Target: a mean nearest-neighbour distance of 2.5767 Å for V (bcc), give or take 0.0007 Å. The setting to find is the biaxial strain in the (001) plane. Calculations are done with r2SCAN in the unnamed code. The available settings are -1, -0.5, 0, +0.5 and +1 %. There are no runs at any other setting.

The first calculation, at 0 %, yields 2.5835 Å. We know that stretching a crystal usually moves its atoms apart. With the current value too high, that points to -1 %, and the run there gives 2.5767 Å. Inside the tolerance. The search finishes after two runs.